Target: a pressure of 0.5 GPa for CsH (zinc blende), within 0.1 GPa. Variable: volume per atom. Method: r2SCAN in the unnamed plane-wave code. For this search, runs are limited to 40.136, 41.418, 42.698, 43.979 and 45.26 Å³.

The search starts at 45.26 Å³, which gives -0.3 GPa.

The current value is too low. Since a smaller volume means a higher pressure, the next run moves to 42.698 Å³, which gives 0.0 GPa.

The previous step went the right way but fell short. At 41.418 Å³, further along, the result is 0.2 GPa.

The last two runs define a straight line that meets the target at about 39.5 Å³. At 40.136 Å³, the nearest setting available, the result is 0.5 GPa.

With this result inside the tolerance of the target, the search is complete.